Among 10 crystals of space group Cm, we are looking for one whose minimum direct gap is 2.052 eV, to within 0.050 eV. Each candidate is calculated in turn with PBE in VASP. Here are the values of mean nearest-neighbour distance for the candidates, known from earlier calculations.

| candidate | mean nearest-neighbour distance (Å) |
|---|---|
| Ca2Mg4Bi3P | 2.8579 |
| Al6Sb3AsP2 | 2.4795 |
| Ca2Mg4Bi3As | 2.9016 |
| Al4GaSb5 | 2.6959 |
| YGa3N4 | 2.0018 |
| Al2Ga2InSb5 | 2.7079 |
| LuScTa2Se8 | 2.5261 |
| Ca2Mg4Bi3Sb | 2.9939 |
| B6PN5 | 1.6044 |
| MgZnCdO3 | 2.0284 |

For crystals of space group Cm, earlier results point to an opposite trend: a larger mean nearest-neighbour distance mostly means a smaller minimum direct gap. That trend guides our choice. First up is Al4GaSb5. Its minimum direct gap is 0.891 eV. We are too low, which points to a crystal with a smaller mean nearest-neighbour distance. With 1.6044 Å, B6PN5 fits, and it gives 2.083 eV. With that, this crystal meets the target of 2.052 eV, and no further candidates need checking.